Volume per atom of CoAgPtRu (Pmmm) as a function of pressure

For CoAgPtRu (Pmmm), the pressure is varied until the volume per atom reaches 14.427 Å³, within 0.020 Å³. Each value comes from MACE-MPA-0 in MACE. Settings available for runs: 0, 1.5, 3 and 4.5 GPa. Intermediate values are not covered.

A first run at 0 GPa yields 14.530 Å³. The current result is too high, and pressure lowers the volume per atom. The search therefore moves to 3 GPa and obtains 14.314 Å³.

A straight line through the last two runs reaches the target at about 1.4 GPa. The nearest available setting is 1.5 GPa, which gives 14.419 Å³. The result lies within the tolerance, and the search ends after three runs.

Below is the full list of runs described above, in chronological order.

```
pressure (GPa)  volume per atom (Å³)
0                             14.530
3                             14.314
1.5                           14.419
```